Question: which of 12 crystals of space group P-31m reaches a mean nearest-neighbour distance of 2.1772 Å, within 0.0200 Å? I compute candidates one by one using SevenNet-0 in SevenNet 0.13.0. The table shows the mean atomic mass, which is known for all candidates.

```
candidate   mean atomic mass (u)
CaSb2O6                    42.18
Ti2NbMn3P6                 44.94
Nb6C5N                     52.62
Sn6O                      104.04
Fe2N                       41.90
ZrGe2O6                    36.94
Ag5Pb2O6                   80.75
Nb6CN2                     66.38
Nb6PC5                     54.04
PbAs2O6                    50.34
V6CN2                      38.41
Hg2SnF6                    70.43
```

For crystals of space group P-31m, earlier results show mean atomic mass and mean nearest-neighbour distance mostly rising together: a higher mean atomic mass usually means a larger mean nearest-neighbour distance. I pick candidates accordingly. My first run is for ZrGe2O6. The mean nearest-neighbour distance is 1.9367 Å. Since the value falls short, I move to a higher mean atomic mass and choose Nb6CN2 (66.38 u). The result is 2.1899 Å. This crystal fits the requirement. Search complete.